The task was to determine at which biaxial strain in the (001) plane PdPtSi2 (Pmn2_1) has a density of 9.822 g/cm³ to within 0.010 g/cm³. I answered it with SevenNet-0 runs in SevenNet. Only the settings -3, -2, -1 and 0 % are open to me for calculations.

At -3 %, the first result was 9.964 g/cm³. The value so far is too high. Since stretching a crystal usually lowers its density, I moved to -1 %, which gave 9.816 g/cm³. The result lies within the tolerance of the target, so no further runs are needed.